I searched 15 crystals of four elements for a maximum zone-centre phonon frequency without LO shift of 330.71 cm⁻¹ within 20.00 cm⁻¹. The maximum zone-centre phonon frequency without LO shift of each candidate was computed individually with PBEsol in the unnamed code. Earlier calculations provide the following values of the volume per atom for the candidates.

| candidate | volume per atom (Å³) |
|---|---|
| TaNbMoP3 (P3m1) | 15.037 |
| Ta2VRu2N5 (P-6m2) | 10.005 |
| Y2TaAs3O (Immm) | 20.745 |
| Sr2ZrNbO6 (P4/mmm) | 13.529 |
| InAgAuSn (P3m1) | 22.100 |
| CaLa3As3S (P-6m2) | 32.245 |
| AlGaBiAs (P3m1) | 27.073 |
| HfTi2MoSi4 (Pm) | 14.842 |
| Al2Cu2Te3S (C2) | 24.329 |
| CoCuAgSn (Pmmm) | 14.486 |
| Bi4TeSO4 (Cmmm) | 18.726 |
| ZrTiMoC (P6_3mc) | 14.881 |
| ZrHfV2N4 (P4/mmm) | 10.287 |
| TiCuIrW (P4mm) | 14.266 |
| Zn2CdSeS2 (Cmc2_1) | 21.854 |

In earlier results for crystals of four elements, those with a larger volume per atom mostly had a lower maximum zone-centre phonon frequency without LO shift. I relied on this when choosing the next candidate.

I began with Y2TaAs3O, which gave 535.51 cm⁻¹. The value was too high. AlGaBiAs has a larger volume per atom (27.073 Å³) and gave 341.33 cm⁻¹. With this result inside the tolerance, this crystal is the one sought, found after two runs.